The share of Re replaced by Os at which Re (hcp) reaches a target lattice parameter c

The question is which share of Re replaced by Os gives Re (hcp) a lattice parameter c of 4.3391 Å, within 0.0070 Å. It is answered by calculations with r2SCAN, carried out in VASP 6.6.1. Calculations are available only at the following settings: 0, 12.5, 50, 87.5 and 100 %.

Starting at 100 %, the result is 4.3190 Å. The search proceeds to 87.5 % and obtains 4.3256 Å. This follows from the first run, made at the edge of the range, having returned too low a value, which left only one side to explore. A linear estimate based on the last two runs gives about 62 %. Taking the nearest available setting, 50 %, the result is 4.3601 Å. Between the adjacent settings 50 % and 87.5 % the result passes through the target of 4.3391 Å, but neither value is within the tolerance, so no setting is found. Of the two, 87.5 % comes closest, at 4.3256 Å. By linear interpolation the target corresponds to approximately 73 %.

For reference, the runs described above are tabulated here in the order in which they were performed.

| share replaced (%) | c (Å) |
|---|---|
| 100 | 4.3190 |
| 87.5 | 4.3256 |
| 50 | 4.3601 |